In this example, the question is which of 13 crystals that contain cadmium has a formation energy of -0.519 eV/atom, within 0.070 eV/atom. We calculate the formation energy for one candidate at a time, using WC in GPAW. The table below collects the volume per atom for all candidates, known from earlier calculations.

```
candidate	structure	volume per atom (Å³)
CsCdSb	P4/nmm	35.362
Mg2ZnCdO4	P4/mmm	10.626
Cd4TeSeS2	Pm	27.579
Sc4ZnCdO8	F-43m	12.299
CdHgS2	P6_3mc	25.178
BeCd2HgTe4	Pmm2	30.694
CdZnS2	P3m1	21.821
Cd2Rh	P4/mmm	20.364
CdCuAgSiSe4	I-4	23.450
ZnGa4CdO8	F-43m	11.099
CdSnSb2	I-42d	33.953
Mg3CdS4	P3m1	23.092
CdHg3S4	P3m1	25.451
```

What do earlier results for crystals that contain cadmium tell us? Mostly, a larger volume per atom goes together with a higher formation energy, and we will let this guide the choice.

The first candidate is CdSnSb2, and its formation energy comes out as 0.005 eV/atom. The value lies above the target. A crystal with a smaller volume per atom is therefore next: Cd4TeSeS2, whose volume per atom is 27.579 Å³. It gives -0.534 eV/atom. This is the crystal we were looking for, so the search is finished.